The aim is the share of S replaced by Se at which S (P3_121) has a lattice parameter c of 4.9342 Å, to within 0.0300 Å. Calculations use PBE+D4 in CP2K 2026.2. Runs are restricted to 0, 33.3, 66.7 and 100 %, and the search is confined to these settings.

At 33.3 %, the first calculation gives 4.7042 Å.

Since the result is too low and a single run says nothing about direction, 100 % is tried next. The result is 5.1495 Å.

A straight line through the last two runs reaches the target at about 68 %. The nearest available setting, 66.7 %, gives 4.9336 Å.

This is within the tolerance. The search is complete after three runs.